This search covers 9 crystals of space group Cm. We seek a band gap of 0.450 eV within 0.080 eV. Each candidate is calculated in turn with WC in FLEUR MaX-R8.1. All geometries had been optimized with PBE before this work. The known mean atomic masses of the candidates are as follows.

```
candidate	mean atomic mass (u)
NbW2Si5Ge	74.85
ScGa2InO6	39.52
GaInP2	61.62
MgZn5O6	37.27
YScGa4N6	41.40
LuGa3O6	48.01
AlGaIn2P4	56.28
LuGa2InO6	52.52
Fe2CoNi	57.33
```

Among crystals of space group Cm, those with a higher mean atomic mass mostly have a smaller band gap, according to earlier results. The search uses this trend.

1. The first candidate is LuGa3O6. Its band gap comes out at 2.075 eV.
2. Since the value is too high, we try NbW2Si5Ge. Its mean atomic mass of 74.85 u is higher. The result is 0.000 eV.
3. Since the value is too low, we try GaInP2. Its mean atomic mass of 61.62 u is lower. The result is 0.699 eV.

The search found no matching crystal. Judging by the results and the guiding rule, the wanted mean atomic mass lies between 61.62 u and 74.85 u. The untried candidates all fall outside these limits. Of the computed crystals, GaInP2 came nearest, at 0.699 eV.